### Picking one of the crystals of space group Cm that contain phosphorus by its formation energy

The target was a formation energy of -0.1620 eV/atom, within 0.0200 eV/atom, and the candidates were 8 crystals of space group Cm that contain phosphorus. I calculated them one at a time with PBEsol in ABINIT 10.8.3. The mean nearest-neighbour distance of each candidate was already known from earlier calculations:

| candidate | mean nearest-neighbour distance (Å) |
|---|---|
| KPH2SO3 | 1.4989 |
| Al2GaPN2 | 1.9830 |
| AlGa5P6 | 2.3553 |
| Al3Ga3SbAs3P2 | 2.4181 |
| Al2GaP2N | 2.0735 |
| GaInSbP | 2.4862 |
| Al2GaSb2P | 2.4666 |
| GaInAsP | 2.4366 |

Earlier results for crystals of space group Cm that contain phosphorus showed that those with a larger mean nearest-neighbour distance mostly had a higher formation energy, so I used that to guide the choice.

The search began with Al2GaP2N, for which I got -0.6162 eV/atom. Since the value was too low, I went for Al3Ga3SbAs3P2, with a larger mean nearest-neighbour distance of 2.4181 Å. It came out at -0.3523 eV/atom. Too low, so I moved to a larger mean nearest-neighbour distance and tried GaInSbP, whose mean nearest-neighbour distance is 2.4862 Å. The result was -0.1494 eV/atom. With this crystal inside the tolerance, the search was complete after three runs.